Biaxial strain in the (001) plane required for a target minimum direct gap in Sr2ZrO4 (I4/mmm)

For Sr2ZrO4 (I4/mmm), the biaxial strain in the (001) plane is varied until the minimum direct gap is within 0.01 eV of 3.70 eV. The runs use r2SCAN in VASP. The available settings are limited to 0, +0.8, +1.6 and +2.4 %.

Starting at +1.6 %, the result is 3.76 eV. Since the result is too high and the direction of change is unknown from one point, a run at 0 % is added. It yields 3.89 eV. The linear estimate from the last two runs is about +2.34 %. The closest setting that can be run is +2.4 %, and it gives 3.70 eV. With this result the target of 3.70 eV is met within the tolerance, after three runs in total.